The runs below search 11 crystals that contain aluminium for one whose density is 5.802 g/cm³, allowing 0.200 g/cm³ either way. Each run covers one candidate and uses PBEsol in GPAW. For every candidate, the mean atomic mass is already known. It is given in the following table.

| candidate | structure | mean atomic mass (u) |
|---|---|---|
| Al4Co2NiIr | Pmmm | 59.6 |
| Al5Sb4As | Cm | 69.7 |
| Li2AlPt | F-43m | 59.0 |
| AlTlBi2 | P4/mmm | 162.3 |
| AlAuRu3B7 | Pm | 50.2 |
| ZnAl4Pd | R-3m | 46.6 |
| Al5Co | P2/m | 32.3 |
| Al3InHg2Te8 | C2 | 115.6 |
| CaAlSiH | P3m1 | 24.0 |
| Al8CoCu2Ru | I4/mmm | 41.9 |
| Al4AsP3 | Pmm2 | 34.5 |

Earlier results for crystals that contain aluminium show that those with a higher mean atomic mass mostly have a higher density. This guides the choice of candidates. First, Al5Co is calculated. Its density is 3.727 g/cm³. The last result is too low, so a crystal with a higher mean atomic mass is next: Al5Sb4As, whose mean atomic mass is 69.7 u. It gives 4.157 g/cm³. That is below the target. The next candidate therefore has a higher mean atomic mass: Al3InHg2Te8, at 115.6 u, which gives 5.916 g/cm³. This crystal fits the search, and no further candidates are needed.